The uniaxial stress of Mg3Zn5Se4S4 (Pm) as a function of strain along [010] under uniaxial stress: locating a target value

This protocol describes a search for the strain along [010] under uniaxial stress at which the uniaxial stress of Mg3Zn5Se4S4 (Pm) equals 1.06 GPa within 0.10 GPa. All runs use PBEsol in VASP. Each run must use one of the settings -1.5, -0.75, +0.75 and +1.5 %. Other settings are not available.

The starting point is +0.75 %, with a result of 0.50 GPa.

Known from physics: more stretching needs more tensile stress. With the current value too low, the search moves to +1.5 % and obtains 0.99 GPa. The result is within the tolerance, which completes the search. In total we made two runs.